### Screening crystals that contain selenium for a target density

Which of 16 crystals that contain selenium has a density of 5.3 g/cm³, within 0.2 g/cm³? We calculated the density with PBEsol in GPAW 26.7.0, one candidate at a time.

The following table gives the known mean atomic mass of each candidate.

| candidate | mean atomic mass (u) |
|---|---|
| GeSb2Se4 (I-4m2) | 90.3 |
| GaInCuAgSe4 (I-4) | 84.0 |
| ZnBeTeSe (R3m) | 70.2 |
| LiY3Se2S3 (P-62m) | 58.6 |
| Bi2Se (I4_1/amd) | 165.6 |
| Ge6Te2Se3S (C2/m) | 80.0 |
| MgPbSe2 (R-3m) | 97.4 |
| CrCuTeSe (P3m1) | 80.5 |
| Ba3SeO2 (I4/mmm) | 87.2 |
| Al2Cu2SeS3 (C2) | 44.5 |
| Ge3SnSe3S (Pmm2) | 75.7 |
| Ge2Sn2Se3S5 (Cm) | 65.0 |
| Sn6Te2Se3S (C2/m) | 103.0 |
| Pb4Te2SeS (C2/m) | 149.4 |
| CdPbSe2 (Pmn2_1) | 119.4 |
| Na2Se2S (Cmc2_1) | 47.2 |

The choice of candidates was guided by earlier results for crystals that contain selenium, in which a higher mean atomic mass mostly goes with a higher density.

The first candidate, Ge6Te2Se3S, gives a density of 5.9 g/cm³. The value lies above the target. The next candidate, ZnBeTeSe, has a lower mean atomic mass of 70.2 u and gives 5.3 g/cm³. With the tolerance met, this crystal is identified as the one sought.